One at a time, candidates from 13 crystals that contain oxygen are calculated with MACE-MPA-0 in MACE 0.3.16, until one shows a Debye temperature of 452.5 K within 10.0 K. For each candidate, the volume per atom is already known from earlier calculations:

| candidate | structure | volume per atom (Å³) |
|---|---|---|
| Sr3Al2O6 | I4/mmm | 13.242 |
| KAsO2 | R-3m | 14.696 |
| LiScO2 | P-6m2 | 11.773 |
| TiSiO4 | P-42_1m | 9.211 |
| TaNbIn2O8 | P2 | 12.588 |
| LiNdSO | P4/nmm | 16.914 |
| YMgNO | P4/mmm | 12.730 |
| Sc2B2S5O | C2 | 17.197 |
| RbHf2InO6 | P4/mmm | 15.365 |
| BaCaTi2O6 | Cmcm | 12.411 |
| Zr2HO3 | Pn-3m | 11.039 |
| CaRu2PbO6 | P4/mmm | 12.531 |
| Li4ZnGeO4 | C2/m | 10.793 |

Among crystals that contain oxygen, a larger volume per atom has mostly gone with a lower Debye temperature in earlier results, and the search uses this as a guide. For the first candidate, Zr2HO3, the result is 530.2 K. Too high, so BaCaTi2O6 is tried next, with a larger volume per atom of 12.411 Å³. Its result is 626.0 K. The result for BaCaTi2O6 moved away from the target, against the rule of thumb, so the volume per atom is not all that counts. The search continues. To bring the value down, a crystal with a larger volume per atom is chosen: KAsO2, at 14.696 Å³. It gives 448.6 K. Since the value is within the tolerance, this crystal is the answer, and no further crystals need to be checked.